Our target is a defect formation energy of 0.50 eV, within 0.10 eV, among 11 sodium vacancies. Candidates are calculated one at a time with PBEsol in GPAW. The following table collects the outward shift of the neighbours for each candidate, as obtained in earlier calculations.

```
candidate,crystal structure,defect,mean outward shift of neighbours (Å)
Na6LiAgS4,C2/m,"Na vacancy (4-fold site), cell of 23 atoms",0.28
NaSi2,P4_132,"Na vacancy, cell of 23 atoms",-0.02
NaI,rock salt,"Na vacancy, cell of 31 atoms",0.06
Na6GeSe,P-6m2,"Na vacancy (9-fold site), cell of 23 atoms",-0.37
Na2S,antifluorite,"Na vacancy, cell of 47 atoms",0.18
Na2MgZnAs2,P-4m2,"Na vacancy, −2% biaxial strain in the (001) plane, cell of 23 atoms",-0.05
NaBH4,P4_2/nmc,"Na vacancy, cell of 23 atoms",0.04
NaGa4,I4/mmm,"Na vacancy, cell of 24 atoms",-0.02
Na6TlBi,R-3m,"Na vacancy (next to 1 Bi, 10 Na and 3 Tl), cell of 31 atoms",-0.20
NaPt3B,P6/mmm,"Na vacancy (14-fold site), cell of 29 atoms",-0.05
Na3Li3I2Cl4,P2/m,"Na vacancy (next to 3 Cl and 3 I), cell of 23 atoms",-0.01
```

We are guided by earlier results for sodium vacancies, in which a larger outward shift of the neighbours mostly came with a higher defect formation energy.

The search starts with the Na vacancy in Na6LiAgS4, which gives 3.18 eV.

Since the value is too high, the next candidate should have a smaller outward shift of the neighbours. We chose the Na vacancy in Na2MgZnAs2, with -0.05 Å, and found 1.52 eV.

A linear estimate from the two latest results points to an outward shift of the neighbours around -0.25 Å, and the Na vacancy in Na6TlBi (-0.20 Å) is the nearest candidate still left. It gives 0.45 eV.

This meets the target of 0.50 eV within the tolerance, so the search ends with this crystal.